## Effect of biaxial strain in the (0001) plane on the density of KNbO3 (R3m)

Target: a density of 4.51 g/cm³ for KNbO3 (R3m), within 0.01 g/cm³. Setting varied: biaxial strain in the (0001) plane. Method: PBE in VASP. The data set covers -0.8, 0, +0.8 and +1.6 % and no other settings.

The search begins at 0 %, with a result of 4.46 g/cm³. The value so far is too low. Since stretching a crystal usually lowers its density, the next run uses −0.8 %. It gives 4.51 g/cm³. This is within the tolerance. The search ends here.